Calculations with r2SCAN+rVV10 in VASP 6.6.1 determine the pressure at which the lattice parameter a of Al4Ga2Sb3N3 (P3m1) comes to 3.1189 Å, within 0.0009 Å. The available settings are limited to 0, 0.5, 1, 1.5 and 2 GPa.

At 1 GPa, the first result is 3.1147 Å. So far the value was too low. The next setting, 0.5 GPa, lies on the side indicated by the fact that pressure usually shortens the lattice parameters. Its result was 3.1194 Å. This lies within the tolerance of the target, so the search ends.